# Finding the biaxial strain in the (001) plane at which NiSi2 (I4/mcm) reaches a chosen mean nearest-neighbour distance

The aim is a mean nearest-neighbour distance of 2.419 Å for NiSi2 (I4/mcm), within 0.001 Å, by changing the biaxial strain in the (001) plane. Each setting was calculated with r2SCAN, using the unnamed plane-wave code. Keep in mind that we can only run the calculations at 0, +0.8, +1.6 and +2.4 %, so the answer has to be one of those settings.

Starting at 0 %, the value is 2.404 Å. The current result is too low, and stretching a crystal usually moves its atoms apart. Putting those two together, the next setting to try was +0.8 %. It gave 2.414 Å. This is closer, but still short of the target. So I went on to +1.6 %, which gives 2.419 Å. This result is within the tolerance, which ends the search.